Goal: a mean nearest-neighbour distance of 2.5091 Å (tolerance 0.0060 Å) for RbNaLi2Cl6 (Pmm2), by adjusting the pressure. Method: PBEsol in VASP. The available settings are limited to 0, 1.5, 3 and 4.5 GPa, and I have no runs at any other value.

At 0 GPa, the first result was 2.6008 Å. So far the result is too high. It is known that pressure usually brings the atoms closer together. On that basis I continued with 3 GPa, which gave 2.5080 Å.

The result lies within the tolerance of the target, so no further runs are needed. Interpolating between the runs, exactly 2.5091 Å would be reached at about 2.96 GPa.